Screening crystals that contain aluminium by band gap

I searched 11 crystals that contain aluminium for a band gap of 2.8 eV, allowing 0.1 eV. The calculations were made with LDA in GPAW 26.7.0, one candidate after another. All structures had first been relaxed with r2SCAN, and the calculations were made on those. For all candidates the mean atomic mass was already available, as follows:

```
candidate,structure,mean atomic mass (u)
YAlAs2,P3m1,66.4
AlGa2InO6,R3,37.7
YSc2AlInN5,C2/m,39.1
ScAlN2,Pca2_1,25.0
ScAl2InSe6,Cm,68.8
ScAlO3,R32,24.0
Al4SbPN2,Pm,36.1
AlGaO3,Pnma,28.9
AlGa3SbAs3,Pmm2,72.8
LuAlGa2S6,R3,53.4
Hf4AlGaPt2,Pmmm,150.1
```

In earlier results for crystals that contain aluminium, the mean atomic masses and band gaps mostly move in opposite directions, a higher mean atomic mass going with a smaller band gap. I used this when choosing among the candidates.

I began with ScAl2InSe6, whose band gap came out as 0.8 eV.

To bring the value up, the next crystal needed a lower mean atomic mass. I took ScAlO3, with 24.0 u, and the result was 4.2 eV.

Joining the last two results by a straight line suggests a mean atomic mass of about 42.4 u. I took YSc2AlInN5 (39.1 u), the nearest of those left, and obtained 1.0 eV.

On a straight line through the two latest results, the target corresponds to a mean atomic mass of about 30.6 u. Among the remaining crystals, AlGaO3 is closest at 28.9 u. It gave 2.8 eV.

That result identifies the crystal I was looking for, and no further candidates were examined.